Identification of a crystal with a prescribed elastic constant C13 among crystals that contain nickel

Calculations with r2SCAN in VASP are performed on one candidate at a time to find which of 15 crystals that contain nickel has an elastic constant C13 of 218.52 GPa, within 6.00 GPa.

The following table lists the candidates together with their formation energy, taken from earlier calculations.

```
candidate          formation energy (eV/atom)
SrNi2O6 (P-31m)                         −1.19
Co3NiSi4 (R3)                           −0.49
AlNi (R-3m)                             −0.42
AlNi (CsCl type)                        −0.70
NiO (R-3m)                              −1.20
NiPd2Sn (P4/mmm)                        −0.34
MnNi (CsCl type)                        −0.31
K2NiCl4 (P4/mmm)                        −1.62
NiSi (P4/mmm)                           −0.26
Ni4W (I4/m)                             −0.06
NiRu (P4/mmm)                            0.18
NiPt2Sn (P4/mmm)                        −0.35
NiSe (NiAs type)                        −0.27
NiAu2Sn (P4/mmm)                         0.06
NbAl5Ni2 (I4/mmm)                       −0.57
```

Earlier results for crystals that contain nickel show that those with a higher formation energy mostly have a higher elastic constant C13. This trend was used to guide the choice of candidates.

Calculation of Co3NiSi4 as the first candidate yields 152.77 GPa. The result lies below the target. Accordingly, NiAu2Sn, whose formation energy of 0.06 eV/atom is higher, is calculated next and gives 123.27 GPa. The value for NiAu2Sn does not follow the rule of thumb and lies further from the target. Other factors besides the formation energy must therefore play a role, and the search goes on. To raise the result, a crystal with a higher formation energy is selected: NiRu (0.18 eV/atom). Its calculation yields 221.77 GPa. This crystal is therefore the one that was sought, and the search was concluded after three runs.